## Search over strain along [100] under uniaxial stress for a given volume per atom in Ti2AlCu (Cmmm)

This section looks for the strain along [100] under uniaxial stress at which the volume per atom of Ti2AlCu (Cmmm) is 14.91 Å³, within 0.01 Å³. All runs use PBEsol in GPAW. The accessible settings are limited to 0, +1.2, +2.4 and +3.6 %, and no intermediate values can be run.

The first run, at 0 %, gives 14.79 Å³.

Because stretching a crystal usually gives it more volume, a value that is too low indicates which side to search next. The choice is +1.2 %, giving 14.82 Å³.

Right direction, but not far enough yet. At +3.6 %, further along, the result is 14.90 Å³.

This is within the tolerance of the target, and the search ends.